We have 10 crystals of space group R3m, and we want the one whose maximum zone-centre phonon frequency without LO shift comes to 129 cm⁻¹, give or take 10 cm⁻¹. Each candidate gets its own rev-vdW-DF2 calculation in VASP 6.6.1. Each candidate's mean nearest-neighbour distance is already known from earlier calculations, and the table collects them:

\begin{tabular}{lr}
\hline
candidate & mean nearest-neighbour distance (Å) \\
\hline
BiSbTe3 & 3.0868 \\
MgPbS2 & 2.5486 \\
MgHgS2 & 2.5119 \\
ScInAsCl & 2.6342 \\
MoTeS & 2.5295 \\
MoTe2 & 2.7313 \\
CdPbSeS & 2.8360 \\
BN & 1.4495 \\
GeTe & 2.8481 \\
In2SeS & 2.6090 \\
\hline
\end{tabular}

For crystals of space group R3m, earlier results suggest that a larger mean nearest-neighbour distance mostly goes with a lower maximum zone-centre phonon frequency without LO shift. That tells us which candidate to try.

1. Our first choice is MoTeS, and we get 402 cm⁻¹.
2. The result exceeds the target. The next choice, GeTe, has a larger mean nearest-neighbour distance of 2.8481 Å and gives 130 cm⁻¹.

This result is close enough to 129 cm⁻¹, which makes it the crystal we were after.